The task is to determine the pressure that brings the density of Sr2VInS6 (Pmm2) to 3.877 g/cm³ ± 0.030 g/cm³, by calculations with PET-OMAD-S in UPET 0.3.1. Results can be obtained at 0, 2, 4 and 8 GPa, but not at intermediate settings.

Starting at 8 GPa, the calculation returns 4.266 g/cm³. The current result is too high, and pressure raises the density. This points to 4 GPa as the next setting. The run there gives 4.016 g/cm³. The last two runs, joined by a straight line, meet the target near 1.8 GPa. Of the available settings, 2 GPa is closest. It gives 3.866 g/cm³. The target was 3.877 g/cm³. This result is within the tolerance, so no further run is needed.

All runs are collected in the following table, in chronological order.

| pressure (GPa) | density (g/cm³) |
|---|---|
| 8 | 4.266 |
| 4 | 4.016 |
| 2 | 3.866 |